### Selecting from crystals of three elements by band gap

Which of 11 crystals of three elements has a band gap of 0.68 eV, within 0.10 eV? We calculated the band gap with mBJ in VASP, one candidate at a time. All structures were first relaxed with PBE. Below, the candidates are listed with their known mean atomic mass.

| candidate | structure | mean atomic mass (u) |
|---|---|---|
| Mg3ZnO4 | C2/m | 25 |
| TaNbO5 | P2_1/m | 51 |
| Zn3Cd4Te7 | Imm2 | 110 |
| GeSnO4 | Pmn2_1 | 43 |
| Zr3Si3N8 | R3 | 34 |
| Tl3As5O9 | P31m | 67 |
| PbZrO3 | P4mm | 69 |
| MnAlO3 | P-1 | 26 |
| La4PN3 | Pm-3m | 79 |
| Ga3As2P | I-4m2 | 65 |
| Zn2SO4 | P2/c | 32 |

The choice of candidates followed a trend from earlier results for crystals of three elements. In these, the band gap mostly falls as the mean atomic mass rises.

MnAlO3 was calculated first. It gives 2.45 eV.

To lower the result, we chose Ga3As2P, whose mean atomic mass is higher (65 u). This gives 1.65 eV.

The value is too high. The next candidate, La4PN3, has a higher mean atomic mass of 79 u and gives 0.70 eV.

The result lies within the tolerance. This crystal is the one sought for a target of 0.68 eV, found after three runs.